The task is to find, among 9 crystals of three elements, one with a band gap of 1.365 eV, to within 0.100 eV. Each candidate is calculated separately with PW91 in GPAW 26.7.0. The crystal structures were relaxed beforehand with PBE, a different method from the one used for the values here. The following table gives the known mean atomic mass of every candidate.

| candidate | mean atomic mass (u) |
|---|---|
| Al2SbP (R3m) | 51.7 |
| ZrTiSi2 (Cmmm) | 48.8 |
| SiGeO4 (P-6m2) | 27.5 |
| ScGaO3 (R3c) | 32.5 |
| AlBiO3 (C2/m) | 56.8 |
| Ta3IrO8 (P2/m) | 71.9 |
| ZrHfSe4 (Pc) | 97.6 |
| Hf3Ni2Si3 (Cmcm) | 92.1 |
| Si3GeSn4 (Pm) | 79.0 |

Within crystals of three elements, the band gap has mostly been smaller where the mean atomic mass is higher, according to earlier results. This rule, limited to crystals of three elements, steers the choice of candidates.

The first calculation, for SiGeO4, gives a band gap of 3.955 eV. Because this is too high, we try Ta3IrO8, which has a higher mean atomic mass (71.9 u), and obtain 0.000 eV. The last two points, on a straight line, reach the target at a mean atomic mass near 56.6 u. The nearest candidate still untried is AlBiO3 (56.8 u), which gives 1.419 eV. This crystal is the one that was looked for, so the search ends here.